The question is at which pressure the minimum direct gap of KLaSn2O6 (P4/mmm) reaches 3.206 eV, within 0.040 eV. This is answered by calculations with r2SCAN in VASP. The available settings are limited to 0, 2.5, 5, 7.5 and 10 GPa.

At 7.5 GPa, a value of 3.398 eV is obtained. This is too high, and from one run the direction to go is not known, so a second run is made at 10 GPa. It gives 3.566 eV. The linear estimate based on the last two points is about 4.6 GPa. Since 5 GPa is the nearest setting that can be used, it was run next and yields 3.220 eV. This falls within the tolerance, so the search is complete after three runs.